Finding the pressure that gives SrCaO2 (R-3m) a target mean nearest-neighbour distance

Runs with PBE in VASP are used to find the pressure at which the mean nearest-neighbour distance of SrCaO2 (R-3m) equals 2.456 Å within 0.002 Å. Calculations are available only at the following settings: 0, 2, 4 and 6 GPa.

The search begins at 0 GPa, with a result of 2.490 Å. The value so far is too high. Since pressure usually brings the atoms closer together, the next run moves to 2 GPa, which gives 2.472 Å.

A straight line through the last two runs reaches the target at about 3.8 GPa. The nearest available setting is 4 GPa, which gives 2.457 Å. That falls within the tolerance, which ends the search. It took three runs in total.